Finding a wanted minimum direct gap among crystals that contain potassium

Which of 11 crystals that contain potassium has a minimum direct gap of 5.16 eV, within 0.20 eV? Each candidate is calculated in turn. The calculations use MS2 in GPAW. Known values of the mean atomic mass for the candidates are these.

```
candidate,mean atomic mass (u)
K2Te (antifluorite),68.60
CsK2Bi (Heusler),105.02
KLaSe2 (R-3m),83.99
KNbSe3 (R3m),73.78
KMgF3 (cubic perovskite),24.08
KCaF3 (cubic perovskite),27.23
KSnP (P6_3mc),62.93
KCdF3 (cubic perovskite),41.70
K3Sb (Fm-3m),59.76
KAuSe (Cmcm),105.01
KZnF3 (cubic perovskite),32.29
```

Earlier results cover crystals that contain potassium. In them, a smaller minimum direct gap usually accompanies a higher mean atomic mass. That trend guides which candidate comes next.

The search starts with KNbSe3. The result is 0.85 eV. The result is below the target. So a crystal with a lower mean atomic mass comes next: KCaF3, at 27.23 u. It yields 6.84 eV. Linear estimate: the target lies at a mean atomic mass of about 40.29 u. Among those left, KCdF3 is closest, with 41.70 u. It gives 5.18 eV. That is the crystal looked for. No further candidates are needed.